**Which of the crystals of space group I4/mmm has the wanted electronic permittivity**

Among 11 crystals of space group I4/mmm, a crystal with an electronic permittivity of 5.204, within 0.090, is sought. Each electronic permittivity comes from a PBEsol calculation in VASP, done one candidate after another.

The table below lists the minimum direct gap of each candidate, taken from earlier calculations.

| candidate | minimum direct gap (eV) |
|---|---|
| La2ZnO4 | 2.5 |
| Ca2HfO4 | 3.8 |
| K2PdH4 | 2.6 |
| La2TeO2 | 2.1 |
| Mg2ZnO3 | 3.3 |
| Na3BrCl2 | 4.6 |
| Li2SiN2 | 1.6 |
| Li2MgTa2O7 | 2.6 |
| Sr2HfO4 | 3.7 |
| Sr2SnO4 | 3.2 |
| Mg3Zn2O5 | 3.1 |

Guiding the choice here is a trend from earlier results for crystals of space group I4/mmm, in which a larger minimum direct gap mostly comes with a lower electronic permittivity.

For the first candidate, Mg2ZnO3, the result is 3.841. Too low. Next comes La2ZnO4, whose minimum direct gap is smaller at 2.5 eV, and it gives 5.246. With the target of 5.204 met within the tolerance, this crystal is the one that was looked for.